The search covers 10 crystals of space group R3, looking for a maximum zone-centre phonon frequency without LO shift of 291.2 cm⁻¹ within 10.0 cm⁻¹, and each candidate is calculated individually with MACE-MPA-0 in MACE 0.3.16. From earlier calculations, the mean nearest-neighbour distance of each candidate is already known:

```
candidate  mean nearest-neighbour distance (Å)
Al2SiSnO6                                1.894
Cr3MoSi4                                 2.375
Li2VBiO6                                 1.946
ScInO3                                   2.111
LiCuIr2O6                                1.919
Ag6SbPSe6                                2.541
NaLiTa2S6                                2.394
Mn2FeSnO6                                2.021
Ni2CuTeO6                                1.992
SnSbPS6                                  2.354
```

Earlier results for crystals of space group R3 show that those with a larger mean nearest-neighbour distance mostly have a lower maximum zone-centre phonon frequency without LO shift, which helps guide the choice of the next candidate.

First up is LiCuIr2O6, with a result of 575.9 cm⁻¹.

Being too high, this calls for a candidate with a mean nearest-neighbour distance that is larger. Cr3MoSi4, at 2.375 Å, gives 418.2 cm⁻¹.

The result is too high, so a crystal whose mean nearest-neighbour distance is larger comes next. That is Ag6SbPSe6 (2.541 Å), which gives 292.6 cm⁻¹.

This crystal fits the requirement, so no further candidates need to be checked.